For Si2Ge2C (R3m), the question is at which biaxial strain in the (0001) plane the density reaches 4.26 g/cm³, within 0.01 g/cm³. Calculations with PBEsol in Quantum ESPRESSO answer it one run at a time. The calculations can only be carried out at a fixed set of settings, namely -3, -2, -1 and 0 %.

The search opens at 0 %, with a result of 4.19 g/cm³.

It is known that stretching a crystal usually lowers its density. Because the result obtained so far is too low, the next run uses -1 %, and it yields 4.26 g/cm³.

That result lies within the tolerance, and the search ends here, after two runs.